# Selection of a crystal by effective hole mass from crystals of space group I-4m2

The aim is to find, among 15 crystals of space group I-4m2, one with an effective hole mass of 0.341 mₑ, within 0.030 mₑ. Candidates are calculated one after the other with GLLB-SC in GPAW 26.7.0. All calculations start from structures relaxed earlier with PBEsol.

Earlier calculations give the band gap of each candidate:

| candidate | band gap (eV) |
|---|---|
| BaLiGaP2 | 1.37 |
| Si3GeSn2 | 0.57 |
| SiGe | 0.82 |
| TiSi2C3 | 1.72 |
| MgScSe2I | 3.70 |
| Zn3Te2S | 1.94 |
| AlB2N3 | 5.46 |
| Al2Ga5InN8 | 3.02 |
| Zn2HgS3 | 2.02 |
| Cd2HgSeS2 | 1.18 |
| Mg3Te2S | 4.20 |
| MgZn2SeS2 | 3.56 |
| AlGa2As3 | 1.61 |
| MgZn2S3 | 4.33 |
| Al2InN3 | 3.12 |

Previous results on crystals of space group I-4m2 indicate that the effective hole mass is mostly larger when the band gap is larger. This trend directs the search. The first candidate is MgScSe2I. Its effective hole mass comes out as 1.431 mₑ. The value is too high. The candidate Si3GeSn2 has a smaller band gap, 0.57 eV, and its result is 0.118 mₑ. By a linear estimate, the target corresponds to a band gap of about 1.10 eV. Among the remaining crystals, Cd2HgSeS2 at 1.18 eV is closest. It gives 0.233 mₑ. Linear estimate from the last two results: a band gap of about 1.75 eV. The closest remaining candidate is TiSi2C3, at 1.72 eV. Result: 0.754 mₑ. The last two results define a straight line that reaches the target at a band gap of about 1.29 eV. The next candidate, BaLiGaP2 (1.37 eV), gives 0.332 mₑ. With this result inside the tolerance, the crystal is identified and the search is complete after five runs.